# Finding the biaxial strain in the (001) plane that gives Al2Ga3As5 (I-4m2) a chosen band gap

This section searches for the biaxial strain in the (001) plane that gives Al2Ga3As5 (I-4m2) a band gap of 1.307 eV, within 0.020 eV, using r2SCAN in VASP 6.6.1. Calculations are available only at the following settings: -1, 0, +1 and +2 %.

We start at 0 % and obtain 1.464 eV. This is above the target, and one run does not show which way to go, so a second run is made at +1 %. It gives 1.307 eV. This meets the target within the tolerance, and the search is complete after two runs.